Biaxial strain in the (001) plane required for a given mean nearest-neighbour distance of Ca (fcc)

For Ca (fcc), the biaxial strain in the (001) plane is varied until the mean nearest-neighbour distance equals 3.773 Å within 0.009 Å. Each run uses PBEsol in SIESTA 5.4.2. Runs are possible only at the following settings: -4.5, -3, -1.5 and 0 %.

Run 1 is made at 0 %. Result: 3.825 Å. So far the result is too high. It is known that stretching a crystal usually moves its atoms apart. The next setting is therefore −1.5 %, and it yields 3.768 Å. The result matches 3.773 Å within the tolerance. The search ends here. Interpolation between the runs places an exact value of 3.773 Å at about −1.37 %.